### Using pressure to adjust the change in volume per atom of Cu5Au5Sn2 (P2)

The goal is a change in volume per atom of -3.751 % for Cu5Au5Sn2 (P2), with a tolerance of 0.200 %. We vary the pressure and calculate each case with HSE06 in the unnamed plane-wave code. The choice is restricted. Runs are possible at 2.5, 5, 7.5 and 10 GPa, and not at values in between.

We start at 7.5 GPa. The result is -5.247 %. We are below the target so far. To learn which way to go, we calculate at 10 GPa as well, which gives -6.646 %.

A straight line through the last two runs reaches the target at about 4.8 GPa. The nearest available setting is 5 GPa, which gives -3.701 %. This is within the tolerance of the target, so the search ends after three runs.